## Which pressure gives InSbTe3 (Immm) the wanted lattice parameter c?

The aim is a lattice parameter c of 22.5926 Å for InSbTe3 (Immm), within 0.0500 Å, by changing the pressure. Each setting was calculated with PBE, using VASP. Since the calculations can only be done at 0, 2, 4 and 6 GPa, the question really comes down to which of these settings gets closest.

I started at 0 GPa, which gives 23.0403 Å. The current result is too high, and pressure usually shortens the lattice parameters. Putting those two together, the next setting to try was 4 GPa. It gave 22.4527 Å. Between 0 GPa and 4 GPa lies the target, and 2 GPa lies between them as well. At 2 GPa the value is 22.7025 Å. Between 2 GPa and 4 GPa there is no setting left to try, and neither result is within the tolerance of the target. The target, 22.5926 Å, lies between them. The nearest result is that of 2 GPa, 22.7025 Å, and a linear interpolation puts the crossing at about 2.9 GPa.